Using GPAW with r2SCAN, we calculate the minimum optical phonon frequency of 14 crystals that contain aluminium one at a time until one comes within 8.00 cm⁻¹ of 51.56 cm⁻¹. Each candidate's bulk modulus has been calculated before, and the values are gathered here.

| candidate | bulk modulus (GPa) |
|---|---|
| AlB3As4 (Amm2) | 112.63 |
| GaAlAs2 (R3m) | 75.33 |
| Al2Ir (antifluorite) | 151.23 |
| LiAl2Rh (Heusler) | 130.17 |
| AlP (wurtzite) | 90.30 |
| Al2BiAs (P3m1) | 57.06 |
| AlCd2CuTe4 (I-42m) | 47.44 |
| AlGaInAs3 (P3m1) | 68.50 |
| AlGaAu (half-Heusler) | 110.99 |
| NaAlCd2Te4 (I-42m) | 34.38 |
| AlAuTe2 (I-42d) | 55.88 |
| Li2AlPd (F-43m) | 71.64 |
| AlGaCu (half-Heusler) | 104.30 |
| NaAlGe (half-Heusler) | 50.83 |

Earlier results for crystals that contain aluminium show that those with a higher bulk modulus mostly have a higher minimum optical phonon frequency, which helps guide the choice here.

1. Our first calculation, for GaAlAs2, yields 70.85 cm⁻¹.
2. Too high, so a lower bulk modulus is called for. The next choice is AlGaInAs3, at 68.50 GPa, and it yields 49.31 cm⁻¹.

It therefore matches the target of 51.56 cm⁻¹, and the search is complete.